# Identifying a crystal of specified mean nearest-neighbour distance among crystals of space group P-4m2

Among 15 crystals of space group P-4m2, one with a mean nearest-neighbour distance within 0.0300 Å of 1.9851 Å is sought. Calculations are performed with SevenNet-l3i5 in SevenNet for a single candidate at a time.

As a basis for the selection, the table lists the previously known mean atomic mass of each candidate.

| candidate | mean atomic mass (u) |
|---|---|
| NbMnCo3Cu3 | 64.41 |
| ZrTiSi2O8 | 26.94 |
| Sc3AgAs2Se2 | 68.82 |
| KCuMoN2 | 45.32 |
| GaInP2 | 61.62 |
| AlBP2 | 24.93 |
| Ga4BiSb3 | 106.64 |
| ZrTi3O8 | 30.23 |
| GaInAs2 | 83.60 |
| GaInN2 | 53.14 |
| HfTi2TaO8 | 48.60 |
| Nb5Ga2W | 98.48 |
| NbCo3Cu3Ru | 70.18 |
| ZrHf2SnO8 | 57.91 |
| LiMg2In2Ni3 | 57.66 |

For crystals of space group P-4m2, earlier results indicate that the mean nearest-neighbour distance is mostly larger where the mean atomic mass is higher. This trend is used to choose the next candidate. LiMg2In2Ni3 is calculated first. Its mean nearest-neighbour distance is 2.6869 Å. Since the result is too high, the search moves to a lower mean atomic mass. The candidate ZrTiSi2O8, whose mean atomic mass is 26.94 u, gives 1.6767 Å. A linear estimate from the last two results places the target near a mean atomic mass of 36.32 u. The nearest remaining candidate is ZrTi3O8, with 30.23 u, which yields 1.9846 Å. This result matches the target within the tolerance, so the crystal is the one being looked for. The search required three runs.